The biaxial strain in the (0001) plane at which the band gap of La2O3 (P-3m1) reaches 3.820 eV, within 0.008 eV, is sought. It is determined by calculations with PBE in CP2K 2026.2. No settings other than -2.4, -1.6, -0.8 and 0 % are available for runs.

At -1.6 %, a value of 3.945 eV is obtained. The value is above the target, and the direction of change is not yet known, so -2.4 % is tried next. It gives 3.975 eV. Since the last step increased the distance to the target, the search is turned to 0 %, where 3.821 eV is obtained. With this result inside the tolerance, the search is complete after three runs.